The task is to find the biaxial strain in the (001) plane at which the in-plane stress of Si3Ge2SnN8 (Pm) reaches 5.534 GPa, within 0.700 GPa. This is answered by calculations with PBEsol in VASP 6.6.1. Runs are possible at -2.4, -1.2, +1.2 and +2.4 %, and at no intermediate or other setting.

At −2.4 %, the first calculation yields −7.756 GPa.

The current value is too low. It is known that more stretching needs more tensile stress, so the search continues with +1.2 %, which yields 3.561 GPa.

Since the last step went the right way but fell short, the next run is at +2.4 %. It yields 6.879 GPa.

No available setting meets the target of 5.534 GPa. The neighbouring settings +1.2 % and +2.4 % bracket it, yet both results fall outside the tolerance. The nearest is +2.4 %, at 6.879 GPa, and linear interpolation between the two places the target at about +1.9 %.